Setting the volume per atom of TiSnPb2O6 (Pmm2) by adjusting the pressure

To find the pressure at which the volume per atom of TiSnPb2O6 (Pmm2) comes to 13.22 Å³ (within 0.04 Å³), I ran MACE-MPA-0 calculations in MACE. As for the grid, it covers 0, 2, 4, 6 and 8 GPa and nothing in between, since no other settings could be run.

Starting at 0 GPa, the result is 13.73 Å³.

Here the physics helps: pressure lowers the volume per atom. With the current value too high, the search moves to 4 GPa, giving 13.24 Å³.

With that, the target is met within tolerance and no further runs are needed.